A target density among crystals of space group Pm-3m

Question: which of 9 crystals of space group Pm-3m has a density of 9.26 g/cm³, within 0.30 g/cm³? The density is calculated with revPBE+U in VASP, one candidate at a time. Already known for every candidate is its mean atomic mass:

```
candidate  mean atomic mass (u)
DyRh3C                    96.65
ErRh3C                    97.60
Mg3ZnO4                   25.29
CeB6                      29.28
YRh3C                     81.93
LaB6                      29.11
LuRh3C                    99.14
EuB6                      30.97
SrB6                      21.78
```

Since earlier results for crystals of space group Pm-3m mostly pair a higher mean atomic mass with a higher density, the search is guided by the mean atomic mass.

The search starts with Mg3ZnO4, which gives 4.32 g/cm³. The result is below the target. A higher mean atomic mass is needed, so YRh3C (81.93 u) comes next and gives 9.24 g/cm³. That is the crystal we were looking for, found after two runs.